Calculations with r2SCAN+D3(BJ), done in GPAW 26.7.0, are used to find the pressure at which the band gap of ZrCl4 (P2/c) comes to 3.412 eV, within a tolerance of 0.030 eV. For reference, the available settings are 0, 1.5, 3 and 6 GPa, and no others.

Starting at 0 GPa, the calculation gives 3.961 eV. A value above the target at the outermost setting leaves settings on one side only. The next, 3 GPa, yields 3.635 eV. A straight line through the last two runs reaches the target at about 5.1 GPa. The nearest available setting is 6 GPa, which gives 3.424 eV. With this, the target of 3.412 eV is reached within the tolerance, and no further runs are needed.